To find out which share of In replaced by Al brought the lattice parameter c of GaIn2As3 (Imm2) to 5.70 Å (within 0.01 Å), I did a series of calculations in GPAW with PBEsol. Runs were possible at 0, 25, 50, 75 and 100 % and at no other settings.

Starting at 100 %, I got 5.68 Å. The result from the first run, made at an end setting, was too low. Because no setting existed past that end, the search could only continue in one direction, and 75 % gave 5.75 Å. I stopped once it was clear that no setting would work. 75 % and 100 % are neighbours, and their results enclosed 5.70 Å, but neither came within the tolerance. A straight line through the two results crosses the target at about 93 %. The closest actual result was 5.68 Å, for 100 %.